At which pressure does the volume per atom of HfPbSO2 (P4/mmm) reach 15.7 Å³, within 0.1 Å³? To answer this I ran calculations with PBEsol in CP2K. The calculations can only be carried out at 0, 3, 6, 9 and 12 GPa, so the answer is limited to these settings.

The starting point was 0 GPa, where the result was 17.1 Å³.

It is known that pressure lowers the volume per atom. As the value was too high, the next run used 6 GPa, and the result was 16.3 Å³.

The value moved toward the target without reaching it. Continuing in the same direction, the run at 9 GPa gave 16.0 Å³.

On a straight line through the two latest runs, the target falls at about 12.0 GPa. The run at 12 GPa, the closest available, gave 15.7 Å³.

With this result the target is met within the tolerance, after four runs.